This brief seeks the biaxial strain in the (0001) plane that brings the volume per atom of AlP (wurtzite) to 20.812 Å³ within 0.020 Å³, using CHGNet 0.3.0 in the chgnet package. No settings other than -2.25, -1.5, -0.75 and 0 % are available for calculation.

Starting at 0 % gives 20.910 Å³. With the result too high and given that stretching a crystal usually gives it more volume, the search moves to −0.75 %: 20.820 Å³. This is within the tolerance, so the search ends.